Finding the share of Ti replaced by Nb at which HfTi3O8 (C222) reaches a target lattice parameter a

At which share of Ti replaced by Nb does the lattice parameter a of HfTi3O8 (C222) come to 5.45 Å, within 0.01 Å? This is determined with SevenNet-0 in SevenNet. The accessible settings are limited to 0, 33.3, 66.7 and 100 %.

Starting at 66.7 %, the result is 5.62 Å.

This exceeds the target, and a single point does not show which way to move. A run at 0 % gives 5.45 Å.

The result matches the target of 5.45 Å within tolerance, and no further runs are needed.